Our goal is to find, among 10 crystals of four elements, a crystal with an electronic permittivity of 5.50, to within 0.10. The electronic permittivity is calculated with LDA in VASP 6.6.1, one candidate at a time. From earlier calculations, we already know the band gap of each candidate:

| candidate | band gap (eV) |
|---|---|
| MgZnGe2O6 (R3) | 3.18 |
| ScAlBi2O6 (R3) | 2.91 |
| Ca2TiSnO6 (I4/m) | 3.30 |
| Sc2Al3GaN6 (P3m1) | 0.92 |
| Sr2ZrPbO6 (P4/mmm) | 2.11 |
| BaLiTeF (P4/nmm) | 2.50 |
| BaCuSF (P4/nmm) | 1.45 |
| BaZr2PbO6 (Pmm2) | 3.33 |
| YScGaN3 (P3m1) | 0.65 |
| Ba2ZrSnO6 (Fm-3m) | 4.29 |

Among crystals of four elements, earlier results show that a larger band gap mostly comes with a lower electronic permittivity. This guides which candidate we try next.

We begin with YScGaN3. The calculation gives 9.84.

The result exceeds the target, so a larger band gap is needed. BaZr2PbO6 has 3.33 eV and gives 5.47.

That matches the target of 5.50, and we can stop after two runs.